**Selection of a crystal with a required surface energy from films that contain tungsten**

The aim is to identify, among 9 films that contain tungsten, one whose surface energy equals 3.8 J/m² within 0.1 J/m². Each candidate is calculated separately in VASP using r2SCAN.

The following table lists the mean nearest-neighbour distance of the candidates, taken from previous calculations.

\begin{tabular}{lrrr}
\hline
candidate & crystal structure & film & mean nearest-neighbour distance (Å) \\
\hline
NiW(110) & P4/mmm & 7.5 Å & 2.53 \\
VWSi4(010) & Cmmm & 3.9 Å & 2.46 \\
Ti2WMoC4(010) & C2/m & 7.6 Å & 2.08 \\
W3Mo2Si10(010) & Fmmm & 7.8 Å & 2.52 \\
TaWMoSi6(100) & Fmm2 & 4.6 Å & 2.53 \\
W6Mo(110) & C2/m & 8.7 Å & 2.63 \\
WMoSi4(010) & Cmmm & 11.7 Å & 2.54 \\
TiWO4(100) & Pmn2\_1 & 5.7 Å & 1.85 \\
WMo2(100) & Fmmm & 7.8 Å & 2.60 \\
\hline
\end{tabular}

The search is guided by earlier results for films that contain tungsten: in these, a larger mean nearest-neighbour distance is mostly accompanied by a higher surface energy.

The first candidate is VWSi4(010), whose surface energy comes out as 2.4 J/m². This lies below the target. With its larger mean nearest-neighbour distance of 2.63 Å, W6Mo(110) is calculated next and gives 3.7 J/m². With this result inside the tolerance, the crystal sought has been found after two runs.